Among 13 crystals of space group Imm2, a crystal with a band gap of 4.01 eV, within 0.20 eV, was sought. Candidates were calculated one after another with r2SCAN in the unnamed plane-wave code.

The following table lists the known mean atomic mass of each candidate.

```
candidate  mean atomic mass (u)
Al3Sb2P                    59.2
YAl3N4                     28.2
LuC                        93.5
Ga2S3                      47.1
ScAl3N4                    22.7
InSb                      118.3
Ga3AsP2                    57.7
TaN                        97.5
RuTe                      114.3
CdTe                      120.0
NbTe                      110.3
KF                         29.0
B3AsN2                     22.6
```

For crystals of space group Imm2, a higher mean atomic mass had mostly coincided with a smaller band gap in earlier results, so candidates were selected with this in mind.

First, NbTe was calculated, with a result of 0.00 eV.

The value fell short of the target, and KF, whose mean atomic mass of 29.0 u was lower, was calculated next. It gave 6.94 eV.

The last two results, joined by a straight line, pointed to a mean atomic mass of about 63.3 u. The nearest remaining candidate, Al3Sb2P with 59.2 u, gave 1.17 eV.

A straight line through the last two results gave about 44.3 u for the mean atomic mass at the target. The candidate left closest to this was Ga2S3, at 47.1 u, and it gave 1.95 eV.

No candidate was found to meet the requirement. From the computed values and the search rule, the mean atomic mass of the wanted crystal was expected to lie between 29.0 u and 47.1 u. None of the candidates not yet calculated fell there. The best result remained 1.95 eV, obtained for Ga2S3, after four runs in total.